Search among crystals of three elements for a set effective electron mass

Which of 10 crystals of three elements has an effective electron mass of 0.173 mₑ, to within 0.020 mₑ? Each candidate is calculated in turn with PBE+D3 in Quantum ESPRESSO 7.5. All structures used here had previously been relaxed with PBE.

Earlier calculations give the following band gap for the candidates:

```
candidate  structure  band gap (eV)
GaInP2         P-4m2            0.7
Zn4CdS5        I-4m2            1.7
Al2CS            R3m            0.9
Si2CO6            C2            6.1
Zn4CdSe5       I-4m2            0.9
Al3InN4           Pm            2.0
SiGeO4          P2_1            4.0
Cs3ClO      P6_3/mmc            1.8
Ge2N2O        Cmc2_1            2.5
AlInP2         P-4m2            1.5
```

Candidates are picked using a trend seen in earlier results for crystals of three elements, where a larger band gap mostly goes with a larger effective electron mass.

Starting with Zn4CdSe5, the result is 0.080 mₑ. The value is below the target. The next candidate has a larger band gap: Cs3ClO, at 1.8 eV, which gives 0.397 mₑ. Too high, so AlInP2 is chosen next for its smaller band gap of 1.5 eV. Its result is 0.150 mₑ. Since this lies below the target, the next candidate is Zn4CdS5, with a larger band gap of 1.7 eV. It gives 0.160 mₑ. With this result the crystal sought has been found, and the search ends.